We want to find which of 13 films with (010) faces that contain silicon has a work function of 4.484 eV, within 0.040 eV. We calculate the work function for one candidate at a time with PBE in VASP. Earlier calculations give the mean nearest-neighbour distance of each candidate, as listed below.

```
candidate	crystal structure	film	mean nearest-neighbour distance (Å)
Si2C(010)	C2/m	4.8 Å	1.74
W2Si3Ge(010)	Amm2	9.2 Å	2.54
Si5SnC2(010)	Cm	5.4 Å	2.02
TiSi(010)	–	8 Å, Ti at the surface	2.63
Pd5PtSi3(010)	Amm2	11.2 Å	2.43
TiVSi4(010)	Amm2	7.0 Å	2.45
PtIrSi2(010)	Pmc2_1	6.1 Å	2.34
Ni3Pd2PtSi3(010)	Amm2	10.6 Å	2.36
HfVSi4(010)	Amm2	7.1 Å	2.48
Zr2AlSi(010)	–	8 Å, Al at the surface	2.62
NiPdSi2(010)	–	11 Å, Si at the surface	2.34
Co2Si(010)	Pnma	3.7 Å	2.37
ScNbSi4(010)	Amm2	7.3 Å	2.52
```

To choose the next candidate, I rely on earlier results for films with (010) faces that contain silicon: those with a larger mean nearest-neighbour distance mostly have a smaller work function.

We start with W2Si3Ge(010), whose work function comes out at 4.385 eV. This is below the target, so we pick a crystal with a smaller mean nearest-neighbour distance next: HfVSi4(010), with a mean nearest-neighbour distance of 2.48 Å. It gives 4.549 eV. Drawing a straight line through the last two points, we find the target at a mean nearest-neighbour distance of roughly 2.50 Å. We choose ScNbSi4(010), whose mean nearest-neighbour distance of 2.52 Å lies closest, and obtain 4.468 eV. The result falls within the tolerance, so this is the crystal the search is after.